Screening crystals that contain tungsten for a chosen volume per atom

Among 9 crystals that contain tungsten, I want the one whose volume per atom comes to 16.93 Å³ within 0.20 Å³. The volume per atom is calculated with WC in GPAW, candidate by candidate.

Known mean atomic mass of each candidate:

```
candidate          mean atomic mass (u)
BaSrZnWO6 (F-43m)                 57.02
WS2 (Fd-3m)                       82.65
TaWMo2C4 (P-6m2)                  75.59
TiRu2W (P4/mmm)                  108.46
NbW (R-3m)                       138.37
Ta2WB6 (R-3m)                     67.84
WO3 (ReO3 type)                   57.96
AlW3 (Pm-3n)                     144.63
TiTaWMo (Cmm2)                   127.15
```

I go by a trend from earlier results for crystals that contain tungsten: the ones with a higher mean atomic mass mostly also have a larger volume per atom.

The first crystal I calculate is TiTaWMo, with a volume per atom of 16.08 Å³. Too low. I switch to a higher mean atomic mass, choosing NbW at 138.37 u: 17.02 Å³. That is the one. I stop here.